## A screen of crystals that contain aluminium by minimum direct gap

The candidates are 12 crystals that contain aluminium, and the target is a minimum direct gap of 1.267 eV, within 0.200 eV. Calculations with PBE in FLEUR MaX-R8.1 treat them one at a time. Structural relaxation preceded these calculations and used PBEsol.

Known values of mean atomic mass for the candidates are as follows.

```
candidate            mean atomic mass (u)
AlCoO3 (R-3)                           27
AlIn3N4 (P3m1)                         53
AlGa3P4 (P-4m2)                        45
Al3InSbAs3 (Cm)                        68
Al2Ga2InAs5 (I-4m2)                    68
AlGa2In2N5 (R-3m)                      47
LuScAl2O6 (R3)                         37
AlGaIn2N4 (P3m1)                       48
MgAl2S4 (spinel)                       30
Al2AsP (P3m1)                          40
Al3As2P (I-4m2)                        44
ScAlO3 (C2/m)                          24
```

Earlier results for crystals that contain aluminium show that those with a higher mean atomic mass mostly have a smaller minimum direct gap, and this guides the choice of candidates.

1. For MgAl2S4, the first candidate, the result is 2.582 eV.
2. Since the result exceeds the target, the next choice is Al3As2P, whose mean atomic mass of 44 u is higher. It yields 1.823 eV.
3. Joining the last two points by a straight line gives about 54 u as the mean atomic mass for the target. Among those left, AlIn3N4 at 53 u is nearest, with a result of 0.291 eV.
4. Following a straight line through the two latest results, the target lies at a mean atomic mass near 47 u, so AlGa2In2N5 (47 u), the nearest remaining candidate, is tried and gives 1.375 eV.

This crystal meets the target of 1.267 eV, so the search ends after four runs.